## Searching among crystals of four elements for a given maximum zone-centre phonon frequency without LO shift

The goal is a crystal with a maximum zone-centre phonon frequency without LO shift of 365.0 cm⁻¹, within 6.0 cm⁻¹, from among 12 crystals of four elements. Each candidate is computed separately using GFN1-xTB in tblite. For each candidate, the volume per atom is already available from previous calculations.

| candidate | volume per atom (Å³) |
|---|---|
| Al2Ga4As5P (Cm) | 22.98 |
| Al3In4As4P3 (R3m) | 24.44 |
| Al6As3P2N (P31m) | 19.61 |
| GaB3PN3 (Pmm2) | 12.00 |
| Al5Ga2Sb2As5 (R3m) | 23.61 |
| GaIn5As5P (P3m1) | 26.85 |
| Ga2In2BiAs3 (P3m1) | 28.39 |
| Al6SbAsP4 (Cm) | 21.81 |
| Ga4SbAs2P (I-42m) | 24.72 |
| AlGa5As5P (Pm) | 23.41 |
| GaIn3AsN3 (P3m1) | 17.95 |
| TaWMo2Se8 (P-6m2) | 19.35 |

In earlier results for crystals of four elements, the volume per atom and the maximum zone-centre phonon frequency without LO shift mostly move in opposite directions: a larger volume per atom comes with a lower maximum zone-centre phonon frequency without LO shift. The search uses this. GaB3PN3 is calculated first and gives a maximum zone-centre phonon frequency without LO shift of 1229.7 cm⁻¹. This is too high, so a crystal with a larger volume per atom is next: GaIn5As5P, with 26.85 Å³. It gives 323.6 cm⁻¹. A straight line through the two most recent points reaches the target at a volume per atom of roughly 26.17 Å³. The nearest candidate left is Ga4SbAs2P, at 24.72 Å³, and its result is 300.7 cm⁻¹. The value for Ga4SbAs2P went against the rule of thumb, away from the target. This shows that the volume per atom does not account for everything. The search carries on. A value below the target calls for a smaller volume per atom. The choice is Al5Ga2Sb2As5, whose volume per atom is 23.61 Å³, and its result is 356.9 cm⁻¹. A straight line through the last two results puts the target at a volume per atom of about 23.45 Å³. Of the remaining candidates, AlGa5As5P is nearest, with 23.41 Å³. It gives 364.3 cm⁻¹. The target was 365.0 cm⁻¹. This crystal meets it within the tolerance, so the search stops here.